Search over biaxial strain in the (0001) plane for a chosen electronic permittivity of SiC (P3m1)

This section searches for the biaxial strain in the (0001) plane at which SiC (P3m1) has an electronic permittivity of 7.020, within 0.007. The runs use PBE in VASP. At present, the runs are limited to -1.5, -0.75, 0, +0.75 and +1.5 %.

Starting at 0 % gives a value of 7.081. Too high so far. A single point cannot tell which way the value moves, so another run is made at +1.5 %, giving 7.159. A linear estimate from the previous two runs gives about -1.17 %. Next comes -1.5 %, the nearest available setting, with 7.023. With 7.023 at -1.5 %, the target of 7.020 is met, and the search ends after three runs.